Among 13 crystals of space group Cm, we look for one whose effective hole mass equals 1.07 mₑ, within 0.03 mₑ, calculating one candidate after another with r2SCAN+rVV10 in VASP.

The following table lists the minimum direct gap for each candidate, taken from earlier calculations.

```
candidate   minimum direct gap (eV)
Ge3Sn5O8                      1.988
Cd4Te3S                       0.795
Ta2O5                         3.646
Sn8TeSe7                      1.129
Sn8TeS7                       1.066
ZnPb3Se2S2                    1.663
Sn3PbO4                       1.836
GaInS2                        2.277
YSc4GaN6                      0.809
YSc4InN6                      0.948
Mg4Te3S                       2.415
W2Se3S                        1.570
Sn8TeO7                       1.485
```

The choice follows a trend in earlier results for crystals of space group Cm: where the minimum direct gap is larger, the effective hole mass is mostly larger as well.

1. A calculation on Cd4Te3S opens the search and returns 0.25 mₑ.
2. To bring the result up toward the target, we choose a larger minimum direct gap: Ge3Sn5O8 with 1.988 eV, giving 1.09 mₑ.

The search therefore ends with this crystal as the one sought.